### Nb2W2Mo (Cm): adjusting biaxial strain in the (001) plane to reach a chosen volume per atom

We want to find the biaxial strain in the (001) plane at which the volume per atom of Nb2W2Mo (Cm) reaches 16.800 Å³, within 0.040 Å³. To answer this, we run calculations with r2SCAN in VASP. Our runs are limited to the settings -3, -1.5, 0, +1.5 and +3 %.

At 0 %, our first run yields 16.561 Å³. The current value is too low, and stretching a crystal usually gives it more volume. The next setting is therefore +1.5 %. It returns 16.812 Å³. Since the value is within the tolerance, the search ends. An interpolation between the runs gives about +1.43 % as the setting for exactly 16.800 Å³.